To find a crystal with a minimum direct gap of 0.94 eV, within 0.09 eV, candidates from a set of 11 crystals of three elements are calculated one by one. The calculations use PBE in GPAW 26.7.0. Earlier calculations give the formation energy for every candidate, as shown in the following table.

```
candidate         structure  formation energy (eV/atom)
Na2OsO4               P-62m                     -1.3776
Sr2FeH6               Fm-3m                     -0.5042
Si6Ge5Sn                 Cm                      0.0524
Ca2TeSe                R-3m                     -1.8161
NaRhO2                 R-3m                     -1.0841
Si2TeS3                  C2                     -0.4579
CsBiO2                 R-3m                     -1.1631
Na4TeO5                 P-1                     -1.5370
GeSiO3     cubic perovskite                     -1.6318
Mg5ZnO6                P31m                     -2.4195
GaInTe3                  Cc                     -0.3081
```

Within crystals of three elements, previous results show an opposite trend between the two properties: as the formation energy increases, the minimum direct gap mostly decreases. The next candidate is chosen with this in mind.

CsBiO2 is calculated first, with a result of 1.46 eV.

The last result is too high, so a crystal with a higher formation energy is next: Sr2FeH6, whose formation energy is -0.5042 eV/atom. It gives 1.32 eV.

That is above the target. The next candidate therefore has a higher formation energy: GaInTe3, at -0.3081 eV/atom, which gives 0.90 eV.

It matches the target of 0.94 eV, so the search ends here.